# Status of the search among crystals of space group I-42m for a wanted formation energy

The question is which of 10 crystals of space group I-42m has a formation energy of -1.2738 eV/atom, within 0.1000 eV/atom. I answer it by calculating the candidates one after another with MACE-MPA-0 in MACE 0.3.16.

The table below gives the volume per atom of each candidate, as known from earlier calculations.

```json
[
  {"candidate": "Zr3HfS8", "volume per atom (Å³)": 20.97},
  {"candidate": "Mn2InAgTe4", "volume per atom (Å³)": 33.73},
  {"candidate": "Be3CdO4", "volume per atom (Å³)": 9.04},
  {"candidate": "BaSrZr2O6", "volume per atom (Å³)": 14.91},
  {"candidate": "Li4TiS4", "volume per atom (Å³)": 21.26},
  {"candidate": "NbGa4Fe2WGe4", "volume per atom (Å³)": 15.88},
  {"candidate": "NaHf2BiO6", "volume per atom (Å³)": 13.46},
  {"candidate": "Zr3GeO8", "volume per atom (Å³)": 11.41},
  {"candidate": "LaYGa2O6", "volume per atom (Å³)": 11.72},
  {"candidate": "CrGa4Fe2WGe4", "volume per atom (Å³)": 15.32}
]
```

To choose the next candidate, I relied on earlier results for crystals of space group I-42m: in these, a larger volume per atom mostly comes with a higher formation energy.

I started with Zr3GeO8. Its formation energy comes out as -3.1013 eV/atom. Since the result is too low, I moved to Li4TiS4, whose volume per atom is larger at 21.26 Å³. The result is -1.3323 eV/atom. This crystal meets the target of -1.2738 eV/atom, and I stopped the search here.